## A search among crystals of three elements for a prescribed effective electron mass

Among 11 crystals of three elements, a crystal is sought whose effective electron mass equals 0.332 mₑ to within 0.030 mₑ. Candidates are calculated one after the other with WC in ABINIT 10.8.3. Values of the band gap, known from earlier calculations, are tabulated below for all candidates.

```
candidate         structure  band gap (eV)
KTaO3      cubic perovskite          2.098
Rb2PtCl6              Fm-3m          1.856
Cs2PdBr6              Fm-3m          0.631
BaTiO3                 Amm2          2.096
TaFeSb         half-Heusler          0.862
BaTiO3     cubic perovskite          1.748
PbTiO3                 Amm2          1.891
CaSiO3     cubic perovskite          3.937
LiInTe2                P3m1          0.355
TiSiO4                F-43m          4.148
BaTiO3                  R3m          2.275
```

The choice is guided by earlier results for crystals of three elements, in which those with a larger band gap mostly also have a larger effective electron mass.

The search begins with BaTiO3 (Amm2), which gives 0.703 mₑ. The result lies above the target. Moving to a smaller band gap, the next candidate is BaTiO3 (cubic perovskite), at 1.748 eV, and it gives 0.561 mₑ. A straight line through the last two results puts the target at a band gap of about 1.187 eV. Of the remaining candidates, TaFeSb comes nearest (0.862 eV), and it gives 0.339 mₑ. This crystal is the one looked for, and no further candidates need to be examined.